We search 11 crystals of space group P4/mmm that contain iridium for a linear thermal expansion coefficient at 300 K of 6.8 ×10⁻⁶/K within 0.1 ×10⁻⁶/K, running PBEsol in VASP 6.6.1 for one candidate after another.

The table lists the Debye temperature of each candidate, taken from earlier calculations.

| candidate | elastic Debye temperature (K) |
|---|---|
| NbRhIr2 | 473.4 |
| IrRu | 512.8 |
| PdIr | 379.5 |
| NbAlIr2 | 422.1 |
| RhIr | 472.7 |
| PtIr | 344.6 |
| NbIr | 372.7 |
| TaRh2Ir | 455.3 |
| TaCo2Ir | 454.4 |
| TiZnIr2 | 344.9 |
| Al2Ir | 401.5 |

Previous results for crystals of space group P4/mmm that contain iridium show Debye temperature and linear thermal expansion coefficient at 300 K moving in opposite directions in most cases, with a higher Debye temperature usually paired with a smaller linear thermal expansion coefficient at 300 K. This guides the selection.

We start with IrRu. Its linear thermal expansion coefficient at 300 K comes out as 6.5 ×10⁻⁶/K.

Below the target, so the search turns to a lower Debye temperature. RhIr, at 472.7 K, yields 6.8 ×10⁻⁶/K.

This crystal matches the target of 6.8 ×10⁻⁶/K, and the search ends after two runs.